### The share of Se replaced by S at which GaSe (single layer) reaches a target lattice parameter b

The aim is to find the share of Se replaced by S that gives GaSe (single layer) a lattice parameter b of 6.390 Å, to within 0.020 Å. We run calculations with SevenNet-l3i5+D3(BJ) in SevenNet to find it. The runs are limited to 0, 25, 50, 75 and 100 %.

At 75 %, the first run gives 6.310 Å. This is too low. One run does not show which way to go. So we make a second run at 100 %. It gives 6.223 Å. The last two runs give a linear estimate of about 52 %. The nearest available setting is 50 %. It gives 6.383 Å. So the target of 6.390 Å is met within the tolerance. It took three runs.

Here are all the runs, from first to last.

| share replaced (%) | b (Å) |
|---|---|
| 75 | 6.310 |
| 100 | 6.223 |
| 50 | 6.383 |